Here we search for the biaxial strain in the (001) plane that gives Co2SiO4 (spinel) a density of 5.12 g/cm³, to within 0.01 g/cm³. The calculations are done with PBE, using VASP. We cannot choose any setting we like here. The only ones we can run are -0.5, 0, +0.5 and +1 %.

As a starting point we choose 0 %, and the calculation gives 5.14 g/cm³. At this point the result is too high. Here a basic fact helps us: stretching a crystal usually lowers its density. Following it, we choose +1 % for the next run and obtain 5.08 g/cm³.

The last two runs define a straight line, and that line reaches the target near +0.33 %. The closest setting on offer is +0.5 %. It gives 5.11 g/cm³. Because this is within the tolerance, the search is finished after three runs.